**Matching a required ionisation energy across films with (10-10) faces**

We sought to identify which of 10 films with (10-10) faces has an ionisation energy of 6.0 eV, to within 0.1 eV, by calculating the ionisation energy of one candidate at a time with HSE06@PBE in GPAW 26.7.0. Prior to these calculations, all structures were relaxed with PBE. Values of band gap for each candidate, taken from earlier calculations, are listed below.

```
candidate          crystal structure                    film  band gap (eV)
In2AsN(10-10)                      –   8 Å, N at the surface          0.578
Ga5InAs3P3(10-10)               P31m                  18.1 Å          1.588
Na2LiF3(10-10)                 P-3m1                   8.2 Å          7.253
Li4ICl3(10-10)                     –  14 Å, I at the surface          4.335
MgZnO2(10-10)                   R-3m                   4.4 Å          2.502
Zn2SeS(10-10)                 P6_3mc                   3.4 Å          3.344
HgSe(10-10)                   P3_221                   8.7 Å          1.788
ZnTe(10-10)                 wurtzite                   3.8 Å          2.945
AlAs(10-10)                 wurtzite                   7.0 Å          2.336
CdTe(10-10)                 wurtzite                  16.2 Å          1.687
```

For films with (10-10) faces, previous calculations indicate that those with a larger band gap mostly also have a higher ionisation energy, and the next candidate was chosen on this basis.

1. The initial candidate was Li4ICl3(10-10), whose ionisation energy came out at 6.3 eV.
2. With the result above the target, the search moved to Zn2SeS(10-10), whose band gap is smaller at 3.344 eV, and obtained 6.5 eV.
3. Against expectation, Zn2SeS(10-10) took the value further from the target. The band gap therefore does not determine the outcome on its own, and the search proceeded. To lower the value, a candidate with a smaller band gap was selected. AlAs(10-10), with 2.336 eV, gave 5.8 eV.
4. Linear estimation from the two most recent results points to a band gap of about 2.624 eV. Among the remaining crystals, MgZnO2(10-10), with 2.502 eV, is closest and gave 5.6 eV.
5. MgZnO2(10-10) did not follow the expected trend and moved the result away from the target. Since the band gap evidently does not account for everything, further candidates were calculated. With the result below the target, the search moved to ZnTe(10-10), whose band gap is larger at 2.945 eV, and obtained 5.9 eV.

As the value lies within the tolerance, this is the crystal sought, found after five runs.